Target: a volume per atom of 11.4 Å³ for LiAuO (Fddd), within 0.1 Å³. The setting varied is pressure, and each run is carried out with PBE in the unnamed code. Calculations can be carried out only at 0, 5, 10, 15 and 20 GPa, so any answer is restricted to these settings.

We start at 0 GPa, which gives 13.3 Å³.

At this point the result is too high. It is known that pressure lowers the volume per atom, so the search moves to 10 GPa, obtaining 11.9 Å³.

A straight line through the last two runs reaches the target at about 13.6 GPa. The nearest available setting is 15 GPa, which gives 11.4 Å³.

The result is close enough to 11.4 Å³, and the search stops here after three runs.

The following table records each of the runs in turn, from first to last.

| pressure (GPa) | volume per atom (Å³) |
|---|---|
| 0 | 13.3 |
| 10 | 11.9 |
| 15 | 11.4 |